At which biaxial strain in the (001) plane does the density of CuAuSn4Pb4 (C2) reach 9.28 g/cm³? We allow a tolerance of 0.01 g/cm³ and find the answer with PBE calculations in VASP 6.6.1. We cannot choose any setting we like here. The only ones we can run are -1, 0, +1 and +2 %.

As a starting point we choose 0 %, and the calculation gives 9.47 g/cm³. At this point the result is too high. Here a basic fact helps us: stretching a crystal usually lowers its density. Following it, we choose +1 % for the next run and obtain 9.37 g/cm³. A straight line through the last two runs reaches the target at about +1.9 %. The nearest setting available is +2 %, and it gives 9.28 g/cm³. Because this is within the tolerance, the search is finished after three runs.